Among 13 films that contain silver, one with a work function of 4.497 eV, within 0.040 eV, is wanted. The calculations are done with PBE in SIESTA 5.4.2, candidate by candidate. We start from the mean nearest-neighbour distance of each candidate, which earlier calculations have already provided:

| candidate | crystal structure | film | mean nearest-neighbour distance (Å) |
|---|---|---|---|
| MgAg2Au3(11-20) | – | 9 Å, Mg at the surface | 2.85 |
| Ag2F(11-20) | CdI2 type | 6.1 Å | 2.46 |
| Li2AlAg(110) | F-43m | 8.8 Å | 2.67 |
| Mg15Cd2Ag3(0001) | – | 12 Å, Cd at the surface | 3.02 |
| Li8Ag2O5(111) | – | 13 Å, Ag at the surface | 2.03 |
| KBaAg2O4(001) | – | 9 Å, K at the surface | 2.20 |
| Li2Mg15Ag3(0001) | – | 12 Å, Li at the surface | 3.03 |
| Ag3Sn(100) | – | 7 Å, Ag at the surface | 2.93 |
| RbBaAg2O4(001) | – | 9 Å, Rb at the surface | 2.20 |
| Li2Ag(11-20) | R3m | 4.4 Å | 2.66 |
| Li10Cd5Ag3Au2(100) | – | 11 Å, Au at the surface | 2.74 |
| Ag2Au3(001) | – | 7 Å, Ag at the surface | 2.85 |
| In2Ag(0001) | – | 7 Å, In at the surface | 2.85 |

We can narrow the search with a trend seen in earlier results for films that contain silver: those with a larger mean nearest-neighbour distance mostly have a smaller work function.

1. First, we calculate Mg15Cd2Ag3(0001). The result is 3.515 eV.
2. Too low. The next choice is Ag2F(11-20), with a smaller mean nearest-neighbour distance of 2.46 Å, and it yields 4.495 eV.

After two runs, we have found a match: Ag2F(11-20), with 4.495 eV.